## Ti6CN5 (P2/m): mean nearest-neighbour distance as a function of shear strain between [010] and [100]

The question is at which shear strain between [010] and [100] the mean nearest-neighbour distance of Ti6CN5 (P2/m) reaches 2.0956 Å, within 0.0010 Å. Calculations with PBEsol in Quantum ESPRESSO answer it. The permitted settings are 0, +1.12, +2.25 and +3.38 %. Runs at other settings are not possible.

The first run, at 0 %, gives 2.1016 Å.

The first setting tried was the outermost one available. The value it produced was too high. Only one direction is left open. The next run uses +2.25 % and returns 2.0922 Å.

A straight line through the last two runs reaches the target at about +1.4 %. The nearest available setting is +1.12 %. It gives 2.0976 Å.

The results for +1.12 % and +2.25 % straddle 2.0956 Å. The two settings are neighbours, so no setting lies between them. Neither result is close enough. The closest setting is +1.12 %, with a value of 2.0976 Å. The target would be reached at about +1.5 % on a straight line.